I want to find, among 10 sheets that contain tellurium, one with an in-plane Young's modulus of 13.3 N/m, within 0.5 N/m. I compute the candidates one after another with CHGNet 0.3.0 in the chgnet package. For each candidate the mean nearest-neighbour distance is available from earlier calculations and is listed here.

```
candidate,mean nearest-neighbour distance (Å)
Hf2TeSe3,2.702
TiTeS,2.556
Ga2TeSe,2.537
MoTeS,2.533
ZrTe2,2.923
TiTe2,2.775
HfTe2,2.896
Hf2Te3Se,2.770
HfTeSe,2.758
PbTe,3.175
```

Earlier results for sheets that contain tellurium show that those with a larger mean nearest-neighbour distance mostly have a lower in-plane Young's modulus. I use this to guide the choice of the next candidate.

1. The first candidate is ZrTe2, which gives 14.6 N/m.
2. The value is above the target. I move to PbTe, whose mean nearest-neighbour distance is larger (3.175 Å), and obtain 13.5 N/m.

This crystal is the one I was looking for, so the search ends here.